Searching crystals that contain lithium for a target band gap

Target: a band gap of 5.6 eV, within 0.1 eV, among 13 crystals that contain lithium. Candidates were calculated one by one with r2SCAN in VASP. Known values of the mean atomic mass for the candidates are as follows.

| candidate | mean atomic mass (u) |
|---|---|
| LiAsSe2 (C2/m) | 59.95 |
| LiAlAu2 (Heusler) | 106.97 |
| LiCu2 (P6/mmm) | 44.68 |
| LiSbS2 (I4_1/amd) | 48.21 |
| Li2InRh (F-43m) | 57.90 |
| Li3ClO (Pm-3m) | 14.45 |
| LiTaTeO6 (Imma) | 45.72 |
| Na5LiC6 (Imm2) | 16.16 |
| Li7NbAs4 (C2/c) | 36.76 |
| LiTlO2 (I4_1/amd) | 60.83 |
| LiAg2Sn (P4/mmm) | 85.35 |
| LiAg7O4 (R-3m) | 68.84 |
| LiAuSb (P-43m) | 108.56 |

Earlier results for crystals that contain lithium suggest that the band gap is mostly smaller where the mean atomic mass is higher, and the search uses this as a guide.

First up is LiAg2Sn: its band gap comes out at 0.0 eV. Since the value falls short, we chose Li3ClO, with a lower mean atomic mass of 14.45 u, and obtained 5.6 eV. This is the crystal sought, so the search ends here.